Locating the biaxial strain in the (0001) plane at which Ni2Cu5 (R-3m) reaches a set strain normal to the plane

We search for the biaxial strain in the (0001) plane that brings the strain normal to the plane of Ni2Cu5 (R-3m) to -0.905 %, allowing 0.200 %, using LDA in VASP. The setting can take the values -2.4, -1.2, +1.2 and +2.4 %, and runs at intermediate settings are not possible.

We start at -1.2 % and obtain 0.863 %. The value so far is too high. Since a crystal that is stretched in a plane usually gets thinner across it, the next run moves to +1.2 %. It gives -0.882 %. With -0.882 % at +1.2 %, the target of -0.905 % is met after two runs.